We search 15 crystals of space group Cmcm for one with a band gap of 6.170 eV, within 0.300 eV, and calculate each candidate in turn with HSE06@PBE in GPAW 26.7.0. We take the structures from an earlier relaxation with PBE.

Below, each candidate comes with its known mean atomic mass.

\begin{tabular}{lr}
\hline
candidate & mean atomic mass (u) \\
\hline
K2AgBi & 98.8 \\
NaH2ClO & 15.3 \\
MgHf2O5 & 57.7 \\
CsYCdTe2Se & 111.4 \\
SrHfO3 & 62.8 \\
TaSbO5 & 54.7 \\
NaClO4 & 20.4 \\
Al2SiO5 & 20.3 \\
K2AuBi & 121.0 \\
CaLiF3 & 20.8 \\
SrZnTeO & 74.1 \\
CsAu2Cl3 & 105.5 \\
CsAuSe & 136.3 \\
MgGe2O5 & 31.2 \\
Na2AuP & 68.5 \\
\hline
\end{tabular}

Earlier results for crystals of space group Cmcm show that those with a higher mean atomic mass mostly have a smaller band gap. We use this to guide the choice.

First comes CsAuSe, with a result of 2.559 eV.

We need a higher result, so we take SrZnTeO, with a lower mean atomic mass of 74.1 u. The calculation gives 2.235 eV.

The result for SrZnTeO runs against the rule of thumb, so other factors besides the mean atomic mass play a part. Since the value is too low, we try NaH2ClO, which has a lower mean atomic mass (15.3 u). It gives 6.315 eV.

This crystal matches the target of 6.170 eV, and the search ends.